# Using the biaxial strain in the (110) plane to bring the density of LaCuSeO (P4/nmm) to a wanted value

The task in this exercise is to find the biaxial strain in the (110) plane that brings the density of LaCuSeO (P4/nmm) to 6.690 g/cm³, to within 0.020 g/cm³, using PBE as implemented in CP2K. Calculations are available only at the following settings: -2, -1, 0, +1 and +2 %.

To start, we try +2 %, which gives 6.464 g/cm³. So far the result is too low. We know that stretching a crystal usually lowers its density. Following that, the next run uses 0 % and yields 6.623 g/cm³. A straight line through the last two runs reaches the target at about -0.8 %. The nearest available setting is -1 %, which gives 6.702 g/cm³. Since this result is within the tolerance of the target, no further run is needed.